At which share of S replaced by Se does the lattice parameter a of ZnCd4S5 (Cm) reach 13.468 Å, within 0.030 Å? We answer this with Stillinger-Weber calculations in LAMMPS. We can only run the calculations at 0, 20, 60, 80 and 100 %.

Starting at 60 % yields 13.801 Å. Above target. With only one run the direction is unclear, so we test 100 %, which gives 14.009 Å. Wrong direction. We switch to the other side, at 20 %, and obtain 13.592 Å. The change was in the right direction but too small. A run further on, at 0 %, gives 13.486 Å. This lies within the tolerance of the target. The search took four runs.